I look for the strain along [001] under uniaxial stress that gives Si7SnC8 (Cm) a band gap of 1.61 eV, within 0.01 eV. Method: PBE, run in ABINIT. I can only run the calculation at -4.5, -3, -1.5 and 0 %.

At 0 % the result is 1.64 eV.

I started at one end of the available settings and the value was too high. Every remaining setting lies on one side. With −1.5 % the value is 1.61 eV.

This is close enough to 1.61 eV. The search ends after two runs.